Which of 9 crystals with the wurtzite structure that contain nitrogen has a Young's modulus of 112.8 GPa, within 10.0 GPa? To find out, we calculate the Young's modulus with PBEsol in the unnamed plane-wave code for one candidate after another.

The table below lists the mean nearest-neighbour distance of each candidate, taken from earlier calculations.

```
candidate  mean nearest-neighbour distance (Å)
GaN                                     1.9457
WN                                      1.9863
AcN                                     2.5174
BN                                      1.5591
InN                                     2.1562
PaN                                     2.1856
LaN                                     2.4209
TaN                                     1.9653
AlN                                     1.8915
```

In earlier results for crystals with the wurtzite structure that contain nitrogen, the Young's modulus was mostly lower when the mean nearest-neighbour distance was larger. The next candidate is chosen with this in mind.

We start with LaN. Its Young's modulus is 55.5 GPa. The value lies below the target. The next candidate, PaN, has a smaller mean nearest-neighbour distance of 2.1856 Å and yields 116.7 GPa. So this is the crystal that was looked for, and no further candidates need to be checked.